We want to find the strain along the line at right angles to a shortest lattice vector under uniaxial stress at which BiSb3Te4Se2 (single layer) has a band gap of 0.628 eV, allowing a tolerance of 0.006 eV. The calculations use PBE in VASP 6.6.1. Before these calculations, all structures were relaxed with PBEsol. The available settings for this search are -0.8, 0, +0.8 and +1.6 %, so the answer has to be taken from these alone.

The initial setting is 0 %, and it gives 0.675 eV. That result is too high. To see which direction lowers it, a second run is made at +1.6 %, giving 0.569 eV. A straight line through the last two runs reaches the target at about +0.71 %. The nearest available setting is +0.8 %, which gives 0.631 eV. Since this matches the target of 0.628 eV within the tolerance, no further runs are needed.